This section determines the strain along [001] under uniaxial stress that gives CoRu (Cm) a mean nearest-neighbour distance of 2.46 Å, within 0.01 Å, from PET-OMat-S calculations in UPET. The available settings are limited to -4.5, -3, -1.5 and 0 %.

We start at 0 % and obtain 2.53 Å. We know that stretching a crystal usually moves its atoms apart. As the present value is too high, the search continues with -3 % and obtains 2.49 Å. A linear estimate from the last two runs places the target near -5.3 %. We run the closest available setting, -4.5 %, and obtain 2.46 Å. This value is within the tolerance, which ends the search.

The table below lists all runs described above in the order in which we performed them.

```
strain (%)  mean nearest-neighbour distance (Å)
0                                          2.53
-3                                         2.49
-4.5                                       2.46
```